We determine, with PBEsol calculations in VASP, the biaxial strain in the (11-20) plane that brings the mean nearest-neighbour distance of Cu (hcp) to 2.504 Å within 0.004 Å. The available settings are limited to 0, +1, +2 and +3 %.

The search begins at 0 %, with a result of 2.514 Å. The value from the first run, at the end of the range, is too high. The search therefore continues on the one remaining side with +2 %, which yields 2.476 Å. Since the results at 0 % and +2 % bracket the target, a run at +1 % follows. It gives 2.493 Å. No setting meets the target. The target lies between the results for the neighbouring settings 0 % and +1 %, but neither is within the tolerance. The closest is 0 %, with 2.514 Å. Linear interpolation between the two results reaches 2.504 Å at about +0.5 %.